## Searching crystals that contain cadmium for a given elastic constant C11

Search among 10 crystals that contain cadmium for an elastic constant C11 of 53.96 GPa, within 6.00 GPa. Each elastic constant C11 is calculated separately, with LDA in SIESTA. From earlier calculations, the mean nearest-neighbour distance is known for every candidate. It is listed below.

| candidate | mean nearest-neighbour distance (Å) |
|---|---|
| Zn3CdO4 (P-43m) | 1.98 |
| ZnCdSn2O4 (P4/mmm) | 2.36 |
| CdO (wurtzite) | 2.17 |
| ZnCd2Se3 (P3m1) | 2.50 |
| In2Cd (antifluorite) | 2.92 |
| CdCoO2 (P-4m2) | 1.98 |
| CdAgN (P-6m2) | 2.12 |
| CdCu3S4 (P3m1) | 2.24 |
| CsCdCl3 (cubic perovskite) | 2.78 |
| Mg3CdTe4 (P-43m) | 2.77 |

Earlier results for crystals that contain cadmium show a trend. Those with a larger mean nearest-neighbour distance mostly have a lower elastic constant C11. This guides the choice. The search begins with CdCoO2, whose elastic constant C11 is 196.80 GPa. Too high. Next comes a crystal with a larger mean nearest-neighbour distance, Mg3CdTe4 (2.77 Å). Result: 52.07 GPa. The tolerance is met, so this is the crystal we wanted.